# Screening crystals of space group Pm for a given density

Which of 13 crystals of space group Pm has a density of 4.35 g/cm³, within 0.30 g/cm³? The density is calculated with PET-MAD-S 1.6 in UPET 0.3.1, one candidate at a time. The candidates and their known mean atomic masses:

| candidate | mean atomic mass (u) |
|---|---|
| Ga2In2SbN3 | 67 |
| NaHfAl4 | 52 |
| ZrTiH2 | 35 |
| SiGe5N8 | 36 |
| Ti3VB4 | 30 |
| ZrPt3Si2Ge2 | 110 |
| PdPt3Si2Ge2 | 112 |
| Al2In8SbAs3P6 | 75 |
| Si5GeSnC5 | 33 |
| Si4GeSn2C5 | 40 |
| Si3CN4 | 19 |
| SiGe4Sn2Pb | 95 |
| AlGa2InBiSbAs2 | 95 |

The choice of the next candidate follows a trend from earlier results for crystals of space group Pm: where the mean atomic mass is higher, the density is mostly higher as well.

First, PdPt3Si2Ge2 is calculated. Result: 11.78 g/cm³. The result exceeds the target. Next comes Si3CN4, whose mean atomic mass is lower at 19 u. Result: 2.99 g/cm³. A straight line through the two latest results gives a mean atomic mass of about 33 u. Si5GeSnC5 comes nearest with 33 u, and its result is 4.28 g/cm³. This matches 4.35 g/cm³ within the tolerance. The search ends here.